Goal for BN (zinc blende): find the biaxial strain in the (111) plane at which its in-plane stress reaches −24.13 GPa, within 2.00 GPa. We calculate this with PBEsol in VASP. The available settings are limited to -2, -1, +1 and +2 %, and the answer must be sought among these.

At +2 % the first run comes out at 19.48 GPa. With the value too high and knowing that more stretching needs more tensile stress, we step over to +1 %. That run gives 10.19 GPa. From a straight line through the two latest results, the target should be near −2.7 %. At −2 %, the closest option, the result is −23.30 GPa. That is within the tolerance, so the search stops here after three runs.